### Which thickness of a film with (100) faces gives Al2PN (P-4m2) the wanted ionisation energy

The target is an ionisation energy of 4.838 eV for Al2PN (P-4m2), within 0.005 eV, and the setting to find is the thickness of a film with (100) faces. The runs used PBE in Quantum ESPRESSO. Settings other than 5.3, 8.9, 12.4 and 16 Å cannot be run.

Run one, at 16 Å: 4.854 eV.

With the first run at the limit of the range giving a value that was too high, every remaining setting lies on one side of it. Next in line was 12.4 Å, which gave 4.841 eV.

This lies within the tolerance of the target, which ends the search.